Which of 11 crystals of space group I4/mcm has a volume per atom of 64.024 Å³, to within 2.000 Å³? To find out, the volume per atom is calculated for one candidate at a time with PBE in the unnamed plane-wave code. What we do know beforehand is the mean atomic mass of every candidate, as follows.

| candidate | mean atomic mass (u) |
|---|---|
| Na2Y | 45 |
| Be2Tl | 74 |
| GaSe3 | 77 |
| Ba | 137 |
| Mg2S | 27 |
| BP2 | 24 |
| Be2S | 17 |
| Sr | 88 |
| RbAs2 | 78 |
| SrO3 | 34 |
| AlC2 | 17 |

Previous results for crystals of space group I4/mcm suggest a useful rule: where the mean atomic mass is higher, the volume per atom is mostly larger too. The search makes use of this.

For Na2Y, the first crystal calculated, the volume per atom is 37.341 Å³. The result falls short, pointing to a crystal with a higher mean atomic mass. We take RbAs2, at 78 u, and obtain 39.447 Å³. The last result is too low. Going to a higher mean atomic mass means Ba, with 137 u, and its result is 64.823 Å³. This crystal is the one the search set out to find.